Our target is a transverse speed of sound of 1.6 km/s, within 0.1 km/s, among 9 crystals of three elements. Candidates are calculated one at a time with r2SCAN+D3(BJ) in the unnamed code. The volume per atom of each candidate is known from earlier calculations and is listed below.

| candidate | volume per atom (Å³) |
|---|---|
| Na6CdI8 (Fm-3m) | 34.13 |
| Sc2AlN3 (Immm) | 10.30 |
| KNa2Cl3 (Immm) | 24.54 |
| Cd3TeS2 (I-4m2) | 27.93 |
| Sc2CN (P4/mmm) | 11.92 |
| MgGeO3 (R-3) | 9.60 |
| ScGa2N3 (Cm) | 12.24 |
| La2ReO5 (P4/n) | 14.54 |
| Na6CdBr8 (Fm-3m) | 26.91 |

In earlier results for crystals of three elements, candidates with a larger volume per atom mostly had a lower transverse speed of sound, so we let the volume per atom steer the search.

The search starts with Na6CdBr8, which gives 1.9 km/s.

Since the value is too high, the next candidate should have a larger volume per atom. We chose Cd3TeS2, with 27.93 Å³, and found 1.7 km/s.

The result falls within the tolerance, so this is the crystal the search was after.